Solving for biaxial strain in the (001) plane: the volume per atom of FeNi (P4/mmm)

Which biaxial strain in the (001) plane yields a volume per atom of 11.21 Å³ (within 0.01 Å³) for FeNi (P4/mmm)? We answer with PBE calculations in SIESTA 5.4.2. The set of possible settings consists of -1, -0.5, 0, +0.5 and +1 % and nothing in between.

The search begins at 0 %, which gives 11.33 Å³.

We know that stretching a crystal usually gives it more volume. With the current value too high, this points to -1 %, which yields 11.21 Å³.

With this run the target 11.21 Å³ is met within the tolerance. The search is complete after two runs.